Among 13 crystals of two elements, a crystal is sought whose volume per atom is 24.065 Å³, within 0.600 Å³. Each candidate is calculated in turn with PET-OMat-S+D3(BJ), using UPET 0.3.1.

Known values of the mean atomic mass for the candidates are as follows.

```json
[
  {"candidate": "GaSe", "structure": "P-6m2", "mean atomic mass (u)": 74.35},
  {"candidate": "InSe", "structure": "P6_3mc", "mean atomic mass (u)": 96.90},
  {"candidate": "SiO2", "structure": "P3_221", "mean atomic mass (u)": 20.03},
  {"candidate": "GeO2", "structure": "P6_322", "mean atomic mass (u)": 34.88},
  {"candidate": "SnCl4", "structure": "C2/c", "mean atomic mass (u)": 52.10},
  {"candidate": "Sr3P2", "structure": "P-3m1", "mean atomic mass (u)": 64.96},
  {"candidate": "TeSe11", "structure": "C2", "mean atomic mass (u)": 83.02},
  {"candidate": "SeS2", "structure": "C2", "mean atomic mass (u)": 47.70},
  {"candidate": "Sc2Se3", "structure": "R-3m", "mean atomic mass (u)": 65.37},
  {"candidate": "AlSe", "structure": "C2/m", "mean atomic mass (u)": 52.98},
  {"candidate": "MgCl2", "structure": "Pmma", "mean atomic mass (u)": 31.74},
  {"candidate": "Y2O3", "structure": "P-3m1", "mean atomic mass (u)": 45.16},
  {"candidate": "ZnCl2", "structure": "Pna2_1", "mean atomic mass (u)": 45.43}
]
```

Within crystals of two elements, earlier data show that crystals with a higher mean atomic mass mostly also have a larger volume per atom. This is used to direct the search.

First, Y2O3 is calculated, giving 13.458 Å³. The value lies below the target. The next candidate has a higher mean atomic mass: TeSe11, at 83.02 u, which gives 25.740 Å³. A straight line through the last two results puts the target at a mean atomic mass of about 77.86 u. Of the candidates left, GaSe comes nearest (74.35 u), and it gives 24.481 Å³. This crystal is the one sought, and the search ends here.